The aim is the strain along [11-20] under uniaxial stress that brings the volume per atom of YB2 (P6/mmm) to 11.57 Å³, within 0.01 Å³. Calculations with PBEsol in VASP answer this. Calculations are available only at -3, -2, -1 and 0 %.

Starting at 0 %, the result is 11.82 Å³.

The current value is too high, and stretching a crystal usually gives it more volume. Accordingly, -1 % is tried next and yields 11.74 Å³.

A linear estimate from the last two runs puts the target at about -3.1 %. The nearest setting available is -3 %, which gives 11.58 Å³.

This is within tolerance of the target, and the search ends.